### Steering MgZn5O6 (P31m) towards a target volume per atom through the biaxial strain in the (0001) plane

The aim here is to find the biaxial strain in the (0001) plane at which MgZn5O6 (P31m) has a volume per atom of 11.568 Å³, give or take 0.010 Å³, using calculations with rigid-ion Morse in LAMMPS 22 Jul 2025. Any answer has to come from a short list, since runs are available at -2.25, -1.5, -0.75 and 0 % and nowhere in between.

At 0 %, the starting point, the result is 11.703 Å³.
Because stretching a crystal usually gives it more volume, a value that is too high points towards −0.75 %. Running that setting yields 11.644 Å³.
Drawing a straight line through the two most recent results puts the target near −1.72 %. We run at −1.5 %, the closest setting on offer, and get 11.575 Å³.
That is within the tolerance, so the search stops here.

The table that follows brings together every run mentioned so far, in the order in which it was made.

| strain (%) | volume per atom (Å³) |
|---|---|
| 0 | 11.703 |
| −0.75 | 11.644 |
| −1.5 | 11.575 |